Looking for the biaxial strain in the (001) plane that gives Zn3SiO5 (P4/nmm) the wanted band gap

We want the band gap of Zn3SiO5 (P4/nmm) at 3.618 eV, within 0.010 eV, and need the biaxial strain in the (001) plane that gets us there. Method: mBJ, program: VASP. The crystal structures were relaxed beforehand with PBE. The available settings are limited to -1, -0.5, 0, +0.5 and +1 %, and the answer must be sought among these.

Run 1 at -1 % gives 3.680 eV.

Since the first run already used an extreme setting and its value was too high, the search can only move one way. -0.5 % is next and gives 3.661 eV.

Going by a linear estimate, about +0.63 %. The nearest setting is +0.5 %, giving 3.589 eV.

Drawing a straight line through the last two points puts the target near +0.10 %. So next is 0 %: 3.638 eV.

The target of 3.618 eV falls between the results for 0 % and +0.5 %, two neighbouring settings, but neither is within the tolerance. The closest is 0 %, at 3.638 eV. A straight line between the two results reaches 3.618 eV at about +0.20 %.

For the record, every run described so far is listed below in the order it was done.

```
strain (%),band gap (eV)
-1,3.680
-0.5,3.661
0.5,3.589
0,3.638
```